### Locating the biaxial strain in the (001) plane at which HfNiMo (Imma) reaches a target density of states near the Fermi level

Using GPAW with PBEsol, we locate the biaxial strain in the (001) plane at which HfNiMo (Imma) reaches a density of states near the Fermi level of 1.084 states/eV per atom to within 0.007 states/eV per atom. The available settings are limited to -1.5, -1, -0.5 and 0 %.

The first run, at 0 %, gives 1.101 states/eV per atom. Since the first run starts from the edge of the range and gives too high a value, the search can only move one way. The run with -1 % follows and gives 1.030 states/eV per atom.

Since the results at -1 % and 0 % bracket the target, we calculate at -0.5 % in between and obtain 1.064 states/eV per atom. None of the available settings gives a result within the tolerance. The results for the neighbours -0.5 % and 0 % enclose the target of 1.084 states/eV per atom, and 0 % lies nearest with 1.101 states/eV per atom. Interpolating linearly between them gives roughly -0.23 % for the target.